Using SIESTA with PBEsol, we vary the pressure for LaTe (rock salt) until its volume per atom comes to 30.9 Å³, within 0.1 Å³. Calculations can be done at 0, 1.5, 3 and 4.5 GPa only, which sets the resolution of the answer.

The search begins at 0 GPa, which gives 32.9 Å³. The current result is too high, and pressure lowers the volume per atom. The search accordingly continues with 1.5 GPa and obtains 32.1 Å³.

The value moved toward the target without reaching it. At 3 GPa, further on, the result is 31.5 Å³. A straight line through the last two runs reaches the target at about 4.5 GPa. The nearest available setting is 4.5 GPa, which gives 30.9 Å³. The result is close enough to 30.9 Å³, and no further runs are needed.

The table below lists all runs described above, in the order in which they were made.

```json
[
  {"pressure (GPa)": 0, "volume per atom (Å³)": 32.9},
  {"pressure (GPa)": 1.5, "volume per atom (Å³)": 32.1},
  {"pressure (GPa)": 3, "volume per atom (Å³)": 31.5},
  {"pressure (GPa)": 4.5, "volume per atom (Å³)": 30.9}
]
```